For SiGe (zinc blende), the goal is a minimum direct gap of 1.799 eV, with a tolerance of 0.040 eV. The setting to vary is the pressure, and each run is a PBE calculation in CP2K. The available runs cover 0, 2, 4 and 6 GPa and nothing in between.

A first run at 6 GPa returns 2.013 eV.

The search began at one boundary of the settings, where the value proved too high. Moving to the only side left, it tries 2 GPa and finds 1.556 eV.

The last two results, joined by a straight line, suggest about 4.1 GPa. At 4 GPa, the nearest setting on offer, the value is 1.793 eV.

The value meets the target of 1.799 eV within the tolerance. The search is complete after three runs.

Here are all the runs from this search, in the order they were carried out.

```
pressure (GPa),minimum direct gap (eV)
6,2.013
2,1.556
4,1.793
```